Search over pressure for a chosen longitudinal speed of sound of Si (diamond)

The task is to find the pressure at which the longitudinal speed of sound of Si (diamond) reaches 8.553 km/s, within 0.020 km/s. Calculations with PET-OMAD-S in UPET 0.3.1 answer this. Calculations are available only at 0, 2, 4, 6 and 8 GPa.

Run 1 is at 0 GPa and gives 8.176 km/s. The first run used an extreme setting. Its value was too low. Only settings on one side remain. The next run uses 4 GPa. It gives 8.441 km/s. A straight line through the last two runs reaches the target at about 5.7 GPa. The nearest available setting is 6 GPa. It gives 8.557 km/s. This is within the tolerance. The search ends here.